This entry records a search for the pressure at which Li2AgGe (R-3m) has a lattice parameter c of 42.292 Å, to within 0.070 Å. All runs use PBE in the unnamed code. Calculations could be carried out only at the following settings: 0, 1.5, 3 and 6 GPa.

A first calculation was made at 6 GPa. It gave 41.727 Å. Given that pressure usually shortens the lattice parameters, a value that is too low indicates on which side the next setting should lie. Accordingly, 1.5 GPa was chosen and gave 42.681 Å.

The last two results, joined by a straight line, indicate roughly 3.3 GPa. At 3 GPa, the closest setting, the result was 42.326 Å. This result falls within the accepted tolerance around the target of 42.292 Å. No further setting was tested.